**Searching crystals that contain aluminium for a target band gap**

In this exercise, the band gap of 11 crystals that contain aluminium is calculated one candidate at a time, using PBE+rVV10L in VASP 6.6.1, until one comes within 0.1 eV of 0.7 eV.

From previous calculations we already know the mean nearest-neighbour distance of each candidate. These values are collected in the following table.

```
candidate	structure	mean nearest-neighbour distance (Å)
Al2Ga3As5	R3m	2.4752
AlRu	CsCl type	2.5954
ScAlO3	R3c	1.9228
AlSb	Pmmn	2.8032
AlP	zinc blende	2.3784
AlPt	CsCl type	2.6694
Al5Ga2InSb2As6	Pm	2.5089
AlCu	Pmmn	2.5330
AlGa2N3	P-3m1	2.0858
GaAlN2	R3m	1.9137
AlAg	Pmmn	2.7113
```

Among crystals that contain aluminium, a larger mean nearest-neighbour distance has mostly gone with a smaller band gap in earlier results. This helps us decide which candidate to try.

First, AlCu is calculated, giving a band gap of 0.0 eV. This is too low, so the next candidate should have a smaller mean nearest-neighbour distance: AlP, with 2.3784 Å. It gives 1.6 eV. A straight line through the last two results puts the target at a mean nearest-neighbour distance of about 2.4654 Å. Of the remaining candidates, Al2Ga3As5 comes nearest (2.4752 Å), and it gives 0.6 eV. That matches the target of 0.7 eV within the tolerance, and the search is complete after three runs.